# The share of Fe replaced by Co at which FeMoB (P-62m) reaches a given net spin moment per atom

At which share of Fe replaced by Co does the net spin moment per atom of FeMoB (P-62m) reach 0.43 μB, within 0.02 μB? Calculations with PBE in VASP answer this. The crystal structures had been relaxed beforehand with another method, PBEsol. Calculations are available only at the following settings: 0, 33.3, 66.7 and 100 %.

The first run, at 100 %, gives 0.07 μB.

A value that is too low at the very edge of the range leaves only one side to search. Of the settings on that side, 33.3 % comes next. It gives 0.31 μB.

Continuing in the same direction to 0 %, since the last step fell short, we find 0.42 μB.

That is within the tolerance, and the search stops here.